# The number of layers at which HfS2 (CdI2 type) attains a chosen minimum direct gap

Here the question is at which number of layers the minimum direct gap of HfS2 (CdI2 type) comes to 1.97 eV (within 0.01 eV). Calculations with vdW-DF-cx in SIESTA provide the answer. The geometries used throughout were relaxed beforehand with PBE+D3(BJ), a different method from the one used for the properties. Runs are available at 1, 2, 3 and 5 layers and at no other settings.

Our first calculation was done at 2 layers. It yields 1.93 eV. The value lies below the target. With only one point we cannot tell the direction, so we tried 3 layers next and obtained 1.86 eV. We had moved the wrong way, so the next run was placed at 1 layer, on the other side. The result is 1.97 eV. This is within the tolerance of the target value, so the search ends here after three runs.